Which of 11 crystals that contain aluminium has a band gap of 2.760 eV, within 0.100 eV? Candidates are calculated one at a time with PBE in CP2K 2026.2. All calculations use structures relaxed earlier with PBEsol.

The mean atomic mass of each candidate is already known:

\begin{tabular}{lrr}
\hline
candidate & structure & mean atomic mass (u) \\
\hline
Al2GaN3 & P-3m1 & 27.62 \\
AlFe2SbO6 & R3 & 35.64 \\
AlAgTe2 & Pm & 97.51 \\
Al2CdSnSb4 & Cm & 96.52 \\
Al3NiRu2 & Cmmm & 56.96 \\
Zn2Al3GaO8 & R-3m & 29.24 \\
Mn2AlAu & Pmmm & 83.46 \\
Y2Al5GaN8 & P4/mmm & 30.91 \\
Na2LiAlH6 & Fm-3m & 8.60 \\
Al2Ga4AsP5 & Cm & 46.89 \\
Hf3Nb3Al6C10 & P-3m1 & 49.83 \\
\hline
\end{tabular}

Within crystals that contain aluminium, candidates with a higher mean atomic mass have mostly shown a smaller band gap in earlier results, which directs the selection.

Run 1: AlAgTe2, giving 0.000 eV. The result lies below the target, so the search moves to a lower mean atomic mass. Y2Al5GaN8, at 30.91 u, gives 1.833 eV. To raise the result, Al2GaN3 is tried, with a lower mean atomic mass of 27.62 u. It gives 2.820 eV. With this crystal the target 2.760 eV is met, and the search ends after three runs.